## Finding the biaxial strain in the (001) plane that gives WMoO6 (Fm-3m) a chosen minimum direct gap

The question was at which biaxial strain in the (001) plane the minimum direct gap of WMoO6 (Fm-3m) reached 0.60 eV, within 0.01 eV. We answered it with r2SCAN calculations in GPAW. We could run the calculations at -2.4, -1.2, 0, +1.2 and +2.4 % and at no other settings.

At 0 %, the first run gave 0.49 eV. The result fell short. We needed a second point, so we ran at +1.2 %. The value was 0.43 eV.

A straight line through the last two runs reached the target at about -2.2 %. The nearest available setting was -2.4 %. It gave 0.64 eV. The linear estimate from the last two runs was about -1.7 %. The nearest setting we could use was -1.2 %. There the value was 0.60 eV. That met the tolerance. The search was over after four runs.

All runs described above are collected here, in the order in which they were done.

| strain (%) | minimum direct gap (eV) |
|---|---|
| 0 | 0.49 |
| 1.2 | 0.43 |
| -2.4 | 0.64 |
| -1.2 | 0.60 |